We want to find the share of Hf replaced by Sn at which Hf3GeO8 (P-4m2) has a band gap of 6.1 eV, give or take 0.1 eV. The runs use HSE06@PBE in GPAW. The crystal structures had been relaxed with PBEsol before these calculations. Only the settings 0, 33.3, 66.7 and 100 % can be computed, and the search is restricted to these values.

At 100 %, the first calculation gives 3.7 eV. Since the first run, at the very edge of the range, fell short of the target, the search could only move one way. The run at 66.7 % followed and returned 4.7 eV.

Drawing a straight line through the last two results, we expect the target at about 20 %. The nearest setting we can use is 33.3 %, and it gives 5.7 eV. The last step went the right way but not far enough, so we go on to 0 %. It gives 6.1 eV. This is within the tolerance, so the search ends here.